### Selecting from crystals that contain calcium by bulk modulus

Which of 10 crystals that contain calcium has a bulk modulus of 51.2 GPa, within 4.0 GPa? The bulk modulus is calculated with PET-OMat-S in UPET 0.3.1, one candidate at a time.

Earlier calculations give the mean nearest-neighbour distance for each candidate, as listed below.

```
candidate	structure	mean nearest-neighbour distance (Å)
CaMnZn	P4/nmm	2.766
CaZrNi6B	P4mm	2.338
Ca2WMoO8	I-4	1.919
Ca3SiTe	P-6m2	3.116
CaTiMn4Si4	C2/m	2.435
CaRh2O6	P-31m	2.006
CaGe2	P6_3mc	2.717
CaZrAl8	C2/m	2.748
CaMnSeS	Cm	2.727
CaAgPt4	Cmmm	2.713
```

Earlier results for crystals that contain calcium show that those with a larger mean nearest-neighbour distance mostly have a lower bulk modulus. This guides the choice of the next candidate.

The first candidate is CaAgPt4. Its bulk modulus comes out as 98.4 GPa.

The result is above the target. A crystal with a larger mean nearest-neighbour distance is next, Ca3SiTe at 3.116 Å, and it gives 34.5 GPa.

The value lies below the target, so the next candidate needs a smaller mean nearest-neighbour distance. CaMnZn, with 2.766 Å, gives 34.1 GPa.

The result for CaMnZn moved away from the target, against the rule of thumb. So the mean nearest-neighbour distance is not all that counts. The search goes on. Since the value is too low, CaGe2 is chosen next for its smaller mean nearest-neighbour distance, 2.717 Å. It gives 49.0 GPa.

That settles it: this is the crystal that was looked for.